Matching a target formation energy within crystals that contain vanadium

Among 12 crystals that contain vanadium, we look for a formation energy of -1.95 eV/atom within 0.10 eV/atom, running r2SCAN+D3(BJ) calculations in the unnamed code for one candidate at a time.

Earlier calculations provide the mean nearest-neighbour distance of each candidate, listed below.

| candidate | structure | mean nearest-neighbour distance (Å) |
|---|---|---|
| Hf4Ta3VSi8 | Pmm2 | 2.595 |
| YScV2O8 | I-4 | 1.813 |
| VMoO5 | P4/n | 1.717 |
| VMo3S8 | Imm2 | 2.376 |
| Nb3VC2 | P3m1 | 2.140 |
| TiV2C2 | R-3m | 2.029 |
| VMo3Te8 | Pm | 2.710 |
| ZrHfNbVO8 | I-4 | 1.951 |
| Sc2VN3 | P-3m1 | 2.148 |
| Mg2V2O7 | C2/m | 1.770 |
| NbV2C3 | P-3m1 | 2.110 |
| VMo3Te5S3 | Pm | 2.535 |

For crystals that contain vanadium, earlier results show that the formation energy mostly rises with the mean nearest-neighbour distance, with a larger mean nearest-neighbour distance giving a higher formation energy. This steers the search.

We start with VMoO5, which gives -2.31 eV/atom. The last value lies below the target, so the next candidate needs a larger mean nearest-neighbour distance. We choose YScV2O8 (1.813 Å), which gives -3.21 eV/atom. For YScV2O8, the value moves the wrong way despite its mean nearest-neighbour distance. So mean nearest-neighbour distance is not the only factor, and the search continues. We are below the target and move to a larger mean nearest-neighbour distance: Sc2VN3, at 2.148 Å, yields -1.92 eV/atom. This crystal meets the criterion, and the search closes.